Out of 9 bismuth-doped crystals, we want one whose maximum gap near the Fermi level comes to 1.1 eV, with a tolerance of 0.1 eV. The maximum gap near the Fermi level is computed with r2SCAN+rVV10 in the unnamed code, one candidate after another.

Earlier calculations give the change in volume per atom for each of the candidates, as listed below.

```json
[
  {"candidate": "Li2TiF6", "crystal structure": "P4_2/mnm", "defect": "Bi-doped, cell of 36 atoms", "change in volume (%)": 4.397},
  {"candidate": "CdSiP2", "crystal structure": "I-42d", "defect": "Bi-doped, cell of 40 atoms", "change in volume (%)": 1.249},
  {"candidate": "GaN", "crystal structure": "zinc blende", "defect": "Bi-doped, cell of 54 atoms", "change in volume (%)": 2.565},
  {"candidate": "La2MgGeO6", "crystal structure": "R-3", "defect": "Bi-doped, cell of 70 atoms", "change in volume (%)": 2.983},
  {"candidate": "Sr2SnO4", "crystal structure": "Cmce", "defect": "Bi-doped, cell of 28 atoms", "change in volume (%)": 3.675},
  {"candidate": "SnPb3O6", "crystal structure": "R-3", "defect": "Bi-doped, cell of 40 atoms", "change in volume (%)": 2.471},
  {"candidate": "Cd4Te3S", "crystal structure": "Pmm2", "defect": "Bi-doped, cell of 32 atoms", "change in volume (%)": 0.281},
  {"candidate": "ZnS", "crystal structure": "wurtzite", "defect": "Bi-doped, cell of 36 atoms", "change in volume (%)": 3.043},
  {"candidate": "MgPbTeSe", "crystal structure": "R3m", "defect": "Bi-doped, cell of 28 atoms", "change in volume (%)": 0.005}
]
```

Within bismuth-doped crystals, earlier results link the two properties. Crystals with a larger change in volume per atom mostly have a larger maximum gap near the Fermi level, and we pick the next candidate with this in mind.

For Bi-doped Li2TiF6, the first crystal we try, the result is 2.0 eV. Since the result is too high, the next candidate should have a smaller change in volume per atom. We take Bi-doped GaN (2.565 %) and get 1.1 eV. That matches the target within the tolerance, and the search ends with this crystal.